The search described below seeks the strain along [100] under uniaxial stress at which ZnBe3O4 (Amm2) has a volume per atom of 8.58 Å³, within 0.01 Å³, with every run done with PBE in VASP 6.6.1. Runs are available at -2.25, -1.5, -0.75 and 0 % and at no other settings, which means the setting in question can only be one of these.

A first calculation at 0 % yields 8.64 Å³. It is known that stretching a crystal usually gives it more volume. With the current value too high, this pointed the search toward -1.5 %, and the run there gave 8.58 Å³. The result is within the tolerance of the target, which concludes the search.